A search over the pressure for a target Fermi velocity of ZnNiCu2 (P4/mmm)

I ask at which pressure the Fermi velocity of ZnNiCu2 (P4/mmm) reaches 6.58 ×10⁵ m/s, within 0.02 ×10⁵ m/s, and answer this with PBE calculations in CP2K 2026.2. The settings available to me were 0, 4, 8 and 12 GPa, and I have no results in between.

The initial run at 0 GPa gives a value of 6.26 ×10⁵ m/s. I began at an extreme of the setting range and obtained a value below the target. That left settings on one side only, and I continued with 8 GPa, which yielded 6.49 ×10⁵ m/s. The last two runs, joined by a straight line, put the target at roughly 11.1 GPa. At 12 GPa, the nearest available setting, I find 6.59 ×10⁵ m/s. This matches the target of 6.58 ×10⁵ m/s within the tolerance, so I stopped the search after three runs.